Question: at which share of Ga replaced by In does the bulk modulus of GaAs (zinc blende) reach 48.32 GPa, within 0.60 GPa? I answer it with PBE calculations in VASP. The settings available to me are 0, 25, 50, 75 and 100 %, and no others.

At 50 % the first run gives 53.76 GPa. Too high, and the direction is unknown after one run. Second run at 0 %: 61.09 GPa. The value moved away from the target, so I switch to the other side, 75 %, and get 51.04 GPa. From a straight line through the last two runs the target should lie at about 95 %. At 100 %, the closest I can use, I get 48.60 GPa. This is close enough to 48.32 GPa, and the search ends.